**Which pressure gives YOs2ReSi2 (Cmmm) the wanted change in volume per atom**

For YOs2ReSi2 (Cmmm), we look for the pressure at which the change in volume per atom equals -2.48 % to within 0.09 %. Each run uses PET-OMAD-S in UPET 0.3.1. We can run the calculation at 1.5, 3, 4.5 and 6 GPa, but not at any other setting.

We start at 3 GPa and obtain -1.29 %. The first value is too high, and one point gives no direction. The run at 1.5 GPa returns -0.66 %. Drawing a straight line through the last two points gives about 5.8 GPa. The nearest setting we can use, 6 GPa, yields -2.50 %. With this, the target is met and the search is complete.